Calculations with r2SCAN+SOC in the unnamed plane-wave code are used to find the pressure for which Ti3SbO2 (P-3m1) attains a volume per atom of 12.06 Å³, to within 0.04 Å³. The settings considered here are restricted to 0, 3, 6, 9 and 12 GPa.

The search is begun at 9 GPa, where 12.25 Å³ is found. It is known that pressure lowers the volume per atom. With the current value too high, the calculation was therefore repeated at 12 GPa, which yielded 12.08 Å³. The result is therefore sufficiently close to the target of 12.06 Å³, and no further runs were needed.